Selection among crystals of space group P2/m by maximum zone-centre phonon frequency without LO shift

We search 15 crystals of space group P2/m for a maximum zone-centre phonon frequency without LO shift of 289 cm⁻¹, allowing a tolerance of 20 cm⁻¹. Each candidate is treated individually with UPET at the PET-OMat-S level.

The bulk modulus of each candidate, known from earlier calculations, is listed below.

```json
[
  {"candidate": "Fe7Co6Ni", "bulk modulus (GPa)": 172.03},
  {"candidate": "Co3Ni4Pt", "bulk modulus (GPa)": 186.39},
  {"candidate": "NiIrRu2Si8", "bulk modulus (GPa)": 162.09},
  {"candidate": "CoNi2RuSi8", "bulk modulus (GPa)": 159.65},
  {"candidate": "TaNbW2C4", "bulk modulus (GPa)": 327.28},
  {"candidate": "SrYbMg4Sb4", "bulk modulus (GPa)": 42.08},
  {"candidate": "GeBiSbTe4", "bulk modulus (GPa)": 34.38},
  {"candidate": "SrCaMg4Sb4", "bulk modulus (GPa)": 38.23},
  {"candidate": "FeRuTe2Se2", "bulk modulus (GPa)": 113.12},
  {"candidate": "Zr5HfN6", "bulk modulus (GPa)": 238.55},
  {"candidate": "TiTaNb2C4", "bulk modulus (GPa)": 284.40},
  {"candidate": "Al5Co", "bulk modulus (GPa)": 99.71},
  {"candidate": "Sn6TeSe2S3", "bulk modulus (GPa)": 48.68},
  {"candidate": "Ge3SeS2", "bulk modulus (GPa)": 60.52},
  {"candidate": "MnFe2Pt3", "bulk modulus (GPa)": 178.15}
]
```

As earlier results for crystals of space group P2/m show, candidates whose bulk modulus is higher usually have a maximum zone-centre phonon frequency without LO shift that is higher as well. The search is steered by this trend. For the first candidate, SrYbMg4Sb4, the calculation yields 248 cm⁻¹. With the result too low, Ge3SeS2 is selected for its higher bulk modulus (60.52 GPa). Its calculated value is 221 cm⁻¹. For Ge3SeS2, the value departed from the target against expectation, so the bulk modulus alone does not determine the outcome. The search proceeds nonetheless. With the result too low, FeRuTe2Se2 is selected for its higher bulk modulus (113.12 GPa). Its calculated value is 279 cm⁻¹. This crystal is therefore the one sought, and the search ends after three runs.